# Search for the thickness of a film with (001) faces that gives Al2CoNi (P2_1) a target work function

At which thickness of a film with (001) faces does Al2CoNi (P2_1) have a work function of 4.375 eV? A deviation of up to 0.009 eV is accepted. The search uses vdW-DF2 calculations run in SIESTA 5.4.2. Structures were not relaxed in this step. They had been relaxed beforehand with r2SCAN. Calculations can be performed at 4.6, 9.1, 13.7 and 18.3 Å and at no other setting.

At 9.1 Å, the first run gives 4.355 eV.

This is below the target. A second point is needed to see the trend. It is taken at 4.6 Å and gives 4.030 eV.

The result moved away from the target. So the search turns to 18.3 Å, on the other side. It gives 4.403 eV.

The results at 9.1 Å and 18.3 Å enclose the target. So 13.7 Å, which lies between them, is tried next. It gives 4.380 eV.

This lies within the tolerance. The search ends after four runs.

The table that follows records each run of the procedure above in its order of execution.

```
thickness (Å)  work function (eV)
9.1                         4.355
4.6                         4.030
18.3                        4.403
13.7                        4.380
```